For GaInTe2 (I222) I looked for the biaxial strain in the (001) plane that gives a volume per atom of 30.971 Å³, accepting a deviation of up to 0.040 Å³. The calculations were done with PBE in Quantum ESPRESSO. For this check, calculations are possible at -0.8, 0, +0.8 and +1.6 % only, and I cannot add intermediate settings.

At +1.6 % the result is 31.806 Å³. It is known that stretching a crystal usually gives it more volume. The value I have is too high, so I stepped to +0.8 % on the appropriate side and obtained 31.520 Å³. From the last two runs, a linear estimate points to about -0.74 %, so I chose -0.8 % as the nearest available setting. It gives 30.965 Å³. That is within tolerance, so I stopped there.